**Linear thermal expansion coefficient at 300 K among crystals that contain carbon**

Here the candidates are 9 crystals that contain carbon, and the target is a linear thermal expansion coefficient at 300 K of 1.7 ×10⁻⁶/K within 0.1 ×10⁻⁶/K. We compute it with PBEsol in Quantum ESPRESSO 7.5 for one crystal at a time. Before starting, it helps to collect what earlier calculations tell us about the formation energy of each candidate:

```
candidate,structure,formation energy (eV/atom)
HfC,rock salt,-1.02
ZrCO4,I4_1/amd,-2.38
TiNbC,R3m,-0.61
TaC,zinc blende,-0.06
Hf2NbC2N,I4mm,-1.22
Sc3InC,Pm-3m,-0.73
SiC,P6_3mc,-0.28
LaB2C2,P4/mbm,-0.47
Hf4C3N,Pm-3m,-1.31
```

For crystals that contain carbon, earlier results suggest a simple rule: a higher formation energy usually means a smaller linear thermal expansion coefficient at 300 K. We let this rule steer the search. For TiNbC, the first crystal we calculate, the linear thermal expansion coefficient at 300 K is 4.5 ×10⁻⁶/K. That is too high, so the next candidate has a higher formation energy: SiC, with -0.28 eV/atom. It gives 2.3 ×10⁻⁶/K. From the last two results, a linear estimate gives a formation energy of about -0.19 eV/atom. Among the crystals not yet calculated, TaC is closest with -0.06 eV/atom. Its result is 1.7 ×10⁻⁶/K. We have found the crystal we were looking for, after three runs.